**Lattice parameter a of Ge (diamond) and the share of Ge replaced by Si required for a given value**

Calculations with PBE in GPAW are carried out at several values of the share of Ge replaced by Si until the lattice parameter a of Ge (diamond) lies within 0.0100 Å of 5.7662 Å. Runs can be performed only at 0, 37.5, 50, 75 and 100 %.

Starting at 100 %, one obtains 5.4754 Å. The search began at the end of the range. That first value was too low. So the remaining settings all lie on one side. Next comes 75 %, which gives 5.5419 Å. Further along in the same direction, at 50 %, the result is 5.6128 Å. Since the last step helped but fell short, the setting is taken further, to 37.5 %, where the result is 5.6486 Å. The previous step moved towards the target without reaching it. Continuing to 0 % yields 5.7680 Å. This falls within the tolerance of the target, so the search ends.